# Screening crystals that contain gallium by mean nearest-neighbour distance

The aim was to find, among 10 crystals that contain gallium, one whose mean nearest-neighbour distance is 1.9579 Å to within 0.0300 Å, calculating candidates one after another with SevenNet-l3i5 in SevenNet.

For each candidate the mean atomic mass was known beforehand, as the table shows.

| candidate | mean atomic mass (u) |
|---|---|
| AlGa3Ag4S8 (C2) | 58 |
| La2ScGaO6 (C2/m) | 49 |
| GaIn4As4N (I4mm) | 84 |
| Al3GaSb3As (R3m) | 74 |
| AlGa2InSb2As2 (Cm) | 84 |
| LiGaSe2 (R3m) | 59 |
| ScGaCuO4 (R3m) | 35 |
| AlGaIn3As3N2 (Cm) | 69 |
| Zn6Al3GaO12 (Pm) | 33 |
| Mg3Ga2Pt3 (Pmm2) | 100 |

In earlier results for crystals that contain gallium, the mean nearest-neighbour distance was mostly larger where the mean atomic mass was higher. The search uses this as a guide.

Starting with AlGaIn3As3N2, we obtain 2.2021 Å. The value is above the target, and the next candidate therefore has a lower mean atomic mass. For La2ScGaO6, with 49 u, the result is 2.0919 Å. Too high, so a lower mean atomic mass was needed next. ScGaCuO4, with a mean atomic mass of 35 u, yields 1.9887 Å. This is too high, so we turned to a crystal with a lower mean atomic mass: Zn6Al3GaO12, whose mean atomic mass is 33 u, gives 1.9516 Å. This lies within the tolerance around the target of 1.9579 Å, so this crystal is the one sought, found after four runs.